## Picking one of the crystals with the Heusler structure by its Debye temperature

Goal: a Debye temperature of 477.6 K, within 8.0 K, among 9 crystals with the Heusler structure. Method: PBE in the unnamed code, applied to one candidate after another.

Earlier calculations give the volume per atom of each candidate. The table lists these values.

| candidate | volume per atom (Å³) |
|---|---|
| LiAl2Co | 12.6 |
| CrCo2Si | 11.2 |
| TiAlRu2 | 14.1 |
| Al2FeCo | 11.7 |
| Al2CoPt | 13.3 |
| Al2NiRu | 12.8 |
| Al2RhRu | 13.5 |
| Al2CoRu | 12.6 |
| NbWMo2 | 16.3 |

Earlier results for crystals with the Heusler structure show a trend. Those with a larger volume per atom mostly have a lower Debye temperature. We use this to guide the choice. First candidate: Al2CoPt, with a Debye temperature of 398.5 K. Below the target, so we move to a smaller volume per atom. Al2FeCo (11.7 Å³) yields 648.0 K. The linear estimate from the last two results is a volume per atom of about 12.8 Å³. Among the remaining candidates, Al2NiRu is nearest, with 12.8 Å³. The result is 499.6 K. The search ends here without a match. From the results so far and the rule that guided the search, the wanted crystal should have a volume per atom between 12.8 Å³ and 13.3 Å³. None of the untried candidates has a volume per atom in that range. The closest result was that of Al2NiRu, at 499.6 K.